Search for a target effective hole mass among crystals that contain gallium

The aim is to find which of 13 crystals that contain gallium has an effective hole mass of 1.967 mₑ, within 0.070 mₑ. The effective hole mass is calculated with PBE in VASP 6.6.1, one candidate at a time. Earlier calculations give the minimum direct gap of each candidate, as listed in the following table.

| candidate | structure | minimum direct gap (eV) |
|---|---|---|
| Al5GaAs4P2 | Cm | 1.692 |
| LuGa2InO6 | R3 | 2.360 |
| AlGa4P5 | I-4 | 1.883 |
| ScGa2BP4 | Pm | 0.906 |
| Al4GaInN6 | P3m1 | 1.268 |
| ScAl2GaSb4 | Cm | 0.744 |
| Ga2B3As2N3 | Cm | 0.911 |
| Ga2Te3 | Cc | 0.724 |
| ScAl2Ga3N6 | Cm | 2.660 |
| Al7GaN8 | P3m1 | 3.364 |
| Sc4AlGa3N8 | P-4 | 2.671 |
| YScGa2N4 | R3m | 1.158 |
| Al2Ga2InAs5 | Cm | 0.540 |

Among crystals that contain gallium, a larger minimum direct gap has mostly gone with a larger effective hole mass in earlier results, and the search makes use of this. The first calculation is made for Al2Ga2InAs5 and yields 0.102 mₑ. The value falls short of the target. The next choice is LuGa2InO6, which has a larger minimum direct gap of 2.360 eV, and the calculation gives 1.971 mₑ. This is close enough to the target of 1.967 mₑ, and the search among the crystals ends here.